**Locating the strain along [001] under uniaxial stress at which AlF3 (ReO3 type) attains a target band gap**

The aim is to find the strain along [001] under uniaxial stress that brings the band gap of AlF3 (ReO3 type) to 12.47 eV with a tolerance of 0.02 eV. Calculations are carried out at the G0W0@LDA level in ABINIT 10.8.3. The calculations employ structures relaxed in advance with PBEsol. No settings other than -1.5, 0, +1.5 and +3 % were included in the calculations.

A first run is performed at +3 % and gives 12.20 eV.

Because the first run, performed at the limiting setting, fell short of the target, the search is confined to one side, and 0 % is evaluated next, yielding 12.48 eV.

Agreement with 12.47 eV is thus achieved within the tolerance, concluding the search after two runs.